You want to know which of 12 crystals that contain oxygen comes to an effective electron mass of 1.62 mₑ, give or take 0.04 mₑ. I work through them one at a time with WC in ABINIT 10.8.3. These values use structures that I first relax with PBE.

Earlier calculations give the band gap for each candidate, listed below.

\begin{tabular}{lr}
\hline
candidate & band gap (eV) \\
\hline
SrTiO3 (Amm2) & 1.98 \\
NaSr3BiO6 (R-3c) & 1.67 \\
TiSiO4 (Cmmm) & 1.05 \\
HfGeO4 (P-4m2) & 0.86 \\
SrZrAl2O6 (R32) & 3.49 \\
HfSnO4 (P-42\_1m) & 2.27 \\
ZrSO (half-Heusler) & 1.11 \\
GeSnO4 (P-42\_1m) & 0.58 \\
BaTiO3 (Amm2) & 2.25 \\
CaTiO3 (Amm2) & 2.30 \\
SnO2 (P6\_222) & 1.78 \\
TiO2 (P6\_222) & 3.30 \\
\hline
\end{tabular}

I let earlier results for crystals that contain oxygen guide the choice. In those, the effective electron mass is mostly larger where the band gap is larger.

I start with SrTiO3, which gives 0.64 mₑ. The value is too low. Next is SrZrAl2O6, with a larger band gap of 3.49 eV, and it gives 1.65 mₑ. It falls within the tolerance, so this crystal is the one, found after two runs.